# Point defects in crystals that contain germanium: selection by substitution energy

For 9 point defects in crystals that contain germanium, the question is which one reaches a substitution energy of 2.38 eV within 0.20 eV. One candidate after another is calculated with PBE, using VASP.

Known from earlier calculations, the change in volume per atom of the candidates is as follows.

```
candidate   crystal structure                      defect  change in volume (%)
Mg4SiGeO8                P3m1  Sb-doped, cell of 28 atoms                  6.51
ZrSi2Ge3N8               Imm2  Bi-doped, cell of 28 atoms                  5.19
GeSnO4                   Cmmm  In-doped, cell of 24 atoms                  4.89
Pd4SiGe                   P-6  As-doped, cell of 36 atoms                  0.18
Mg2TiGeO6                  R3  Bi-doped, cell of 40 atoms                  3.92
WMo3Si4Ge4               P4mm  Ga-doped, cell of 24 atoms                  0.75
CdCu2GeS4              Pmn2_1   P-doped, cell of 32 atoms                  0.17
Si5Ge2C                   I-4  Mg-doped, cell of 32 atoms                  1.83
Si3GeO8                    P1  Al-doped, cell of 24 atoms                  2.71
```

Among point defects in crystals that contain germanium, a larger change in volume per atom has mostly gone with a higher substitution energy in earlier results. The choice of candidate follows this. The first candidate is Bi-doped Mg2TiGeO6, with a calculated substitution energy of 5.84 eV. This is too high, so a crystal with a smaller change in volume per atom comes next: P-doped CdCu2GeS4, whose change in volume per atom is 0.17 %. It gives 1.12 eV. A straight line through the last two results places the target at a change in volume per atom of about 1.17 %. Of the remaining candidates, Ga-doped WMo3Si4Ge4 comes closest (0.75 %), and it gives 0.52 eV. The result for Ga-doped WMo3Si4Ge4 moved away from the target, against the rule of thumb, so the change in volume per atom is not all that determines the outcome. The search continues. Since the result falls short of the target, the next candidate is Al-doped Si3GeO8, with a larger change in volume per atom of 2.71 %. Its result is 2.28 eV. That crystal meets the target of 2.38 eV, and the search stops here.